## Finding a crystal with a given band gap among crystals with the wurtzite structure

This study searches among 11 crystals with the wurtzite structure for one with a band gap of 2.675 eV, to within 0.100 eV, calculating candidates one by one with r2SCAN in Quantum ESPRESSO 7.5. Before these calculations, all structures were relaxed with PBE.

The mean atomic mass of each candidate is known beforehand and appears in the table below.

```
candidate  mean atomic mass (u)
CuBr                       71.7
MgS                        28.2
ZnO                        40.7
BP                         20.9
SiC                        20.0
ZnS                        48.7
CuI                        95.2
CdS                        72.2
VN                         32.5
BeO                        12.5
MgO                        20.2
```

Earlier results for crystals with the wurtzite structure show that those with a higher mean atomic mass mostly have a smaller band gap. This trend guides the choice of the next candidate.

The first calculation, for CuBr, yields a band gap of 0.973 eV.

Since the last result is too low, ZnS is chosen next for its lower mean atomic mass of 48.7 u. The calculation gives 2.600 eV.

Its result matches the target of 2.675 eV within the tolerance, so the search stops after two runs with this crystal.